We look for a crystal among 8 crystals of four elements whose band gap is 1.311 eV, to within 0.050 eV. Each candidate is calculated in turn with LDA, using VASP.

The table below gives the mean nearest-neighbour distance of the candidates, as obtained in earlier calculations.

| candidate | mean nearest-neighbour distance (Å) |
|---|---|
| MnAgPtPb (F-43m) | 2.814 |
| B4Sb2AsP (R3m) | 2.060 |
| Mg4SiGe3N8 (P1) | 1.865 |
| Zn5CdHg2S8 (Pm) | 2.334 |
| Al3Ga3Au2Ir2 (Pm) | 2.509 |
| FeSiGeO6 (P2) | 1.669 |
| Al4Sb2AsN (R3m) | 2.301 |
| MnHgTeSe (R-3m) | 2.680 |

The choice of candidates is guided by earlier results for crystals of four elements, in which a larger mean nearest-neighbour distance mostly came with a smaller band gap.

The first candidate is Al3Ga3Au2Ir2, and its band gap comes out as 0.000 eV. To bring the value up, we go to a smaller mean nearest-neighbour distance. The candidate Mg4SiGe3N8, at 1.865 Å, gives 3.349 eV. A straight line through the last two results places the target at a mean nearest-neighbour distance of about 2.257 Å. The closest remaining candidate is Al4Sb2AsN (2.301 Å), which gives 0.000 eV. Following a straight line through the last two results, the target should lie near a mean nearest-neighbour distance of 2.130 Å. The closest remaining candidate, B4Sb2AsP at 2.060 Å, gives 0.455 eV. The search was stopped after four runs. Its rule, together with the values obtained, points to a mean nearest-neighbour distance somewhere between 1.865 Å and 2.060 Å, and no untried candidate lies there. The closest result was the one for B4Sb2AsP, which gave 0.455 eV.